The task in this exercise is to find the biaxial strain in the (11-20) plane that brings the band gap of MgTi2GeO6 (R3) to 1.493 eV, to within 0.020 eV, using PBEsol as implemented in VASP 6.6.1. Calculations are available only at the following settings: -3, -1.5, 0, +1.5 and +3 %.

To start, we try 0 %, which gives 1.536 eV. This is too high. With one point we cannot tell which way to go, so a second run is made at +3 %. It gives 1.592 eV. Fitting a straight line to the last two results puts the target at roughly −2.3 %. Running at −3 %, the nearest setting, gives 1.392 eV. The target lies between the results at −3 % and 0 %, so we try −1.5 %, which lies between them. It gives 1.453 eV. Between the neighbouring settings −1.5 % and 0 % lies the target, 1.493 eV, but neither result is within the tolerance. The search therefore ends without a match. The closest is −1.5 %, giving 1.453 eV. Interpolating in a straight line gives about −0.8 %.